At what biaxial strain in the (110) plane does the volume per atom of ZnHgSiSe2S2 (P-4) come to 22.4 Å³, within 0.1 Å³? This is answered by calculations with PBEsol, carried out in GPAW. The data set contains runs for -3, -1.5, 0, +1.5 and +3 %, and for no other settings.

At +3 %, the first calculation gives 23.8 Å³. At this point the value is too high. The search continues on the side given by the fact that stretching a crystal usually gives it more volume, which leads to 0 % and a result of 22.8 Å³. A linear estimate from the last two runs gives about -1.2 %. The next run is therefore at -1.5 %, the nearest available setting, and the result is 22.2 Å³. No setting meets the tolerance. The target of 22.4 Å³ lies between the results for -1.5 % and 0 %, which are neighbouring settings, but neither result is close enough. The closest is -1.5 %, with 22.2 Å³. A straight line between the two results reaches 22.4 Å³ at about -1.0 %.